Calculations with PET-MAD-S 1.6 in UPET are made, candidate by candidate, to find which of 9 crystals of four elements reaches a transverse speed of sound of 1.77 km/s within 0.08 km/s.

The table below lists the volume per atom of each candidate, taken from earlier calculations.

| candidate | volume per atom (Å³) |
|---|---|
| Al3Ga2BN6 (P31m) | 9.830 |
| LiIn3Sb2Te2 (P-4m2) | 34.041 |
| HfTl2As2S6 (P-3) | 26.080 |
| Ti2Ta2Si3Ge (Pm) | 15.723 |
| CdSn2Pb3S6 (Pm) | 25.163 |
| Mg2Zn4Se3S3 (P3m1) | 22.191 |
| Sc2In2P3F3 (C2) | 20.430 |
| Hf2NbMoN4 (P-6m2) | 10.834 |
| AlIn5As5P (Pm) | 26.950 |

Among crystals of four elements, a larger volume per atom has mostly gone with a lower transverse speed of sound in earlier results. The choice of candidate is guided by this. The search starts with Al3Ga2BN6, which gives 5.58 km/s. As the last value lies above the target, LiIn3Sb2Te2, with a larger volume per atom of 34.041 Å³, follows. It yields 1.74 km/s. The target of 1.77 km/s is met, so this is the crystal that was looked for.